Which of 14 crystals that contain strontium has a bulk modulus of 123.9 GPa, within a tolerance of 4.0 GPa? To answer this, the bulk modulus of individual candidates is calculated in turn with SevenNet-l3i5 in SevenNet.

Earlier calculations provide the formation energy for every candidate. These values are collected below.

| candidate | structure | formation energy (eV/atom) |
|---|---|---|
| SrAl2Ge2O8 | P-3 | -2.47 |
| SrMg2N2 | P4mm | -0.62 |
| SrHf2SnO6 | P4/mmm | -2.89 |
| SrHfCu10 | P6/mmm | -0.03 |
| BaSrTa2O6 | Fm-3m | -2.86 |
| SrZrI2 | P-3m1 | -0.70 |
| Sr2ZrHfO6 | Pmm2 | -3.28 |
| NaSr2AuO4 | P4/mmm | -1.79 |
| SrZnAlSi2 | P3m1 | -0.24 |
| Sr2CaMgC4O12 | Pm | -2.20 |
| BaSrRu2O6 | P4/mmm | -1.72 |
| Sr2HfMoN4 | C2/m | -0.96 |
| BaSrLa2Cu2B2O10 | P4 | -2.48 |
| Sr2GePbO6 | Fm-3m | -1.90 |

As earlier results for crystals that contain strontium show, those with a higher formation energy mostly have a lower bulk modulus, and this relationship informs the order in which candidates are examined.

1. As the first candidate, SrZnAlSi2 is calculated, yielding a bulk modulus of 54.1 GPa.
2. This value is too low, so a crystal with a lower formation energy is considered next: Sr2GePbO6, whose formation energy is -1.90 eV/atom. It gives 128.4 GPa.
3. Drawing a straight line through the two most recent results, the target corresponds to a formation energy of roughly -1.80 eV/atom. Among the candidates left, NaSr2AuO4, with -1.79 eV/atom, lies closest, and its calculation gives 72.2 GPa.

The guiding rule, applied to the results gathered so far, confines the formation energy of the wanted crystal to the range from -1.90 eV/atom to -1.79 eV/atom. No candidate that remains untried lies in that range, and the search accordingly concludes after three runs. Of the crystals examined, Sr2GePbO6 came closest, with 128.4 GPa.